We want to find the biaxial strain in the (001) plane at which the minimum direct gap of Si5Ge3 (Pmm2) comes to 0.674 eV, to within 0.020 eV, using r2SCAN calculations in VASP 6.6.1. The calculations can be done at 0, +1, +2 and +3 % and at no other settings.

Our first calculation was done at 0 %. It gives 0.737 eV.
The first run already used the setting at the end of the range, and its value came out too high. Only settings on one side remain, so the next run used +2 %, which gave 0.473 eV.
We now know the target falls between 0 % and +2 %. The run at +1 %, inside that range, gives 0.625 eV.
The target of 0.674 eV lies between the results for 0 % and +1 %, which are neighbouring settings, but neither result falls within the tolerance. The closest is +1 %, at 0.625 eV. A straight line between the two results reaches the target at about +0.6 %.